### Search over biaxial strain in the (010) plane for a wanted strain normal to the plane of Al2Ga4SbP5 (Cm)

At which biaxial strain in the (010) plane does the strain normal to the plane of Al2Ga4SbP5 (Cm) reach -0.65 % within 0.10 %? Determined by calculations with MACE-MPA-0 in MACE 0.3.16. Runs are possible only at -1.6, -0.8, +0.8 and +1.6 %.

Starting at -0.8 %, the result is 0.62 %. The result is too high, and a crystal that is stretched in a plane usually gets thinner across it. The search therefore continues with +0.8 %, giving -0.58 %. That matches -0.65 % within tolerance, and the search stops here, after two runs.